Screening crystals that contain zinc for a target bulk modulus

Which of 12 crystals that contain zinc has a bulk modulus of 159.3 GPa, within 4.0 GPa? The bulk modulus is calculated for one candidate at a time with SevenNet-0+D3(BJ) in SevenNet. Earlier calculations provide the formation energy for all candidates, shown in the table.

| candidate | structure | formation energy (eV/atom) |
|---|---|---|
| ZnGa2Se2S2 | Cmm2 | -0.73 |
| Mg2ZnCd2HgO6 | Cm | -1.52 |
| ZnGaTlO4 | R3m | -1.39 |
| Zn2HgO3 | R3 | -1.03 |
| Mg2Zn3Cd2S7 | R3m | -0.97 |
| ZnBeCdTe3 | P3m1 | -0.31 |
| ZnAl2SiAs4 | I-42m | -0.29 |
| ZnO | P4_2/mnm | -1.44 |
| Zn2GeSnO6 | R3 | -1.64 |
| Zn2BeCdTe2Se2 | Cmm2 | -0.48 |
| Mg4ZnCdO6 | P-3m1 | -2.31 |
| ZnBe5O6 | Cm | -2.52 |

Earlier results for crystals that contain zinc show that those with a higher formation energy mostly have a lower bulk modulus. This guides the choice of the next candidate.

Starting with Zn2BeCdTe2Se2, the bulk modulus comes out at 55.7 GPa. Since the value is too low, the search turns to a lower formation energy, choosing Zn2GeSnO6 (-1.64 eV/atom). It gives 160.4 GPa. Since the value is within the tolerance, this crystal is the answer, and no further crystals need to be checked.